The strain along [001] under uniaxial stress at which the minimum direct gap of Zn4SeS3 (Pm) comes to 2.857 eV, within 0.008 eV, is sought. Calculations were performed with HSE06@PBE in GPAW 26.7.0. The geometries were taken from an earlier relaxation with r2SCAN. No settings other than -0.75, 0, +0.75 and +1.5 % were considered in the calculations.

A first run is made at +1.5 %. It gives 2.841 eV.

The extreme setting used first gave too low a value. Consequently, only the settings on one side were left to be tried, and the run with 0 % followed, yielding 2.919 eV.

The target is enclosed by the runs at 0 % and +1.5 %. The intermediate setting +0.75 % is therefore used, and 2.879 eV is obtained.

Although 2.857 eV is bracketed by the results for +0.75 % and +1.5 %, which are neighbouring settings, neither result is close enough to it. No finer setting is available. The best result is 2.841 eV, for +1.5 %, and linear interpolation puts the target at about +1.18 %.